Target for GaIn2P3 (P3m1): density of 4.48 g/cm³, tolerance 0.01 g/cm³. The setting varied is biaxial strain in the (0001) plane. Calculations use PBE in VASP. The grid of settings is fixed at -1, 0, +1 and +2 %, so every run has to use one of these.

Run 1: 0 %, result 4.42 g/cm³. As stretching a crystal usually lowers its density, a value that is too low calls for a step toward -1 %. That run gives 4.48 g/cm³. This is within tolerance of the target, so the search ends.